Adjusting pressure to reach a set lattice parameter c for LaAl3Au (I4mm)

Calculations with PBEsol in GPAW are used to find the pressure at which the lattice parameter c of LaAl3Au (I4mm) equals 10.755 Å to within 0.020 Å. Runs can only be made at the following settings: 0, 1.5, 3 and 6 GPa.

The first run, at 0 GPa, gives 10.877 Å. The result so far is too high, and pressure usually shortens the lattice parameters. On that basis the search continues with 3 GPa, which returns 10.790 Å. The change was in the right direction but too small, so 6 GPa is run next and gives 10.714 Å. Between 3 GPa and 6 GPa there is no further setting to try, and the target of 10.755 Å sits between their results without either being close enough. The nearest value is 10.790 Å, from 3 GPa. Interpolation between the two points puts the target at about 4.4 GPa.